Finding a crystal with a target minimum direct gap among crystals of space group P-42m

Using Quantum ESPRESSO at the PBE level, I search 9 crystals of space group P-42m for a minimum direct gap of 2.0 eV, with a tolerance of 0.1 eV, calculating one candidate at a time.

From earlier calculations, I have the following values of formation energy for the candidates.

```
candidate   formation energy (eV/atom)
Zn2CdHgTe4                     -0.3664
Hf2TiGeO8                      -2.8974
GaInB2N4                       -0.1625
Si14GeSn                        0.0441
MgZn2GeO4                      -1.4995
Zn2CdHgSe4                     -0.5400
YAl2InN4                       -0.8931
Zr3HfSe8                       -1.0843
Mg3Cd3P4                       -0.1898
```

Among crystals of space group P-42m, a higher formation energy has mostly gone with a smaller minimum direct gap in earlier results, and I rely on this to choose among the candidates.

1. For the first candidate, Hf2TiGeO8, the calculation gives 2.9 eV.
2. The value lies above the target, so I select Zr3HfSe8, with a higher formation energy of -1.0843 eV/atom. I find 0.5 eV.
3. The result falls short of the target. I therefore choose MgZn2GeO4, whose formation energy is lower at -1.4995 eV/atom, and obtain 1.2 eV.

I conclude the search after three runs without finding the wanted crystal. The search rule, together with the computed values, places the required formation energy between -2.8974 eV/atom and -1.4995 eV/atom, and none of the candidates not yet tried lies there. Of all results, the value for MgZn2GeO4, 1.2 eV, came closest.